Adjusting the biaxial strain in the (001) plane to obtain the required density in WMoTe3S (Pmc2_1)

The question addressed here is which biaxial strain in the (001) plane gives WMoTe3S (Pmc2_1) a density of 7.970 g/cm³, to within 0.020 g/cm³. Runs are carried out with rev-vdW-DF2 in VASP 6.6.1. Only the settings 0, +1, +2 and +3 % are available for these runs.

A first calculation at 0 % returns 8.083 g/cm³.
The value so far is too high. Since stretching a crystal usually lowers its density, the next setting lies on the side this indicates, and +2 % gives 7.851 g/cm³.
On a linear estimate from the two most recent runs, the target lies near +1.0 %. A run at +1 %, the nearest available setting, gives 7.965 g/cm³.
This is within tolerance of the target, so the search ends here.